The aim here is to find the share of Sc replaced by In at which the lattice parameter b of Sc3AlN4 (Pmmm) comes to 4.55 Å, within 0.01 Å. Each step is a PBEsol calculation run in SIESTA 5.4.2. Calculations are available only at 0, 33.3, 66.7 and 100 %, so the answer has to be one of these settings.

A first calculation at 0 % yields 4.42 Å. The first run used a setting at the end of the available range, and its result was too low. Only settings on one side therefore remain, and the next to try is 66.7 %, which gives 4.55 Å. Since this is within the tolerance of the target value, the search is complete after two runs.